### Matching a wanted transverse speed of sound within a set of crystals that contain carbon

Among 12 crystals that contain carbon, a crystal with a transverse speed of sound of 4.52 km/s, within 0.20 km/s, is sought. The candidates are calculated individually with PET-MAD-S 1.6 in UPET.

The table below lists the volume per atom of each candidate, taken from previous calculations.

<table>
<tr><th>candidate</th><th>volume per atom (Å³)</th></tr>
<tr><td>Hf3Nb5C7N (Amm2)</td><td>11.601</td></tr>
<tr><td>LiBC5 (Amm2)</td><td>8.812</td></tr>
<tr><td>HfTi5CN5 (Cm)</td><td>10.060</td></tr>
<tr><td>Ta3W3C5 (Cm)</td><td>11.300</td></tr>
<tr><td>Ta2SiGe2PbC2 (P2)</td><td>19.010</td></tr>
<tr><td>RuWC (R3m)</td><td>11.588</td></tr>
<tr><td>TiMo3CN3 (P3m1)</td><td>10.068</td></tr>
<tr><td>Be2C (antifluorite)</td><td>6.748</td></tr>
<tr><td>Ge4Sn7C3 (R3m)</td><td>22.865</td></tr>
<tr><td>HfTiSiC (Pmc2_1)</td><td>13.072</td></tr>
<tr><td>TaNbC2 (Imm2)</td><td>11.640</td></tr>
<tr><td>Na2Mg2CS (P4mm)</td><td>18.235</td></tr>
</table>

For crystals that contain carbon, previous results indicate that the transverse speed of sound is mostly lower where the volume per atom is larger. The choice of candidates is guided accordingly.

The search starts with HfTiSiC, and the result is 3.71 km/s. Since the value falls short of the target, the next candidate has a smaller volume per atom. This is RuWC (11.588 Å³), which yields 2.97 km/s. The result for RuWC moved away from the target, contrary to the rule of thumb, so volume per atom is not all that matters. The search continues. Being too low, the last result points to a smaller volume per atom. LiBC5, with 8.812 Å³, is calculated next and gives 6.71 km/s. On a linear estimate from the last two results, a volume per atom of roughly 10.438 Å³ is required. The nearest remaining candidate is TiMo3CN3, at 10.068 Å³, which yields 4.42 km/s. This is the crystal that was sought, and the search ends here.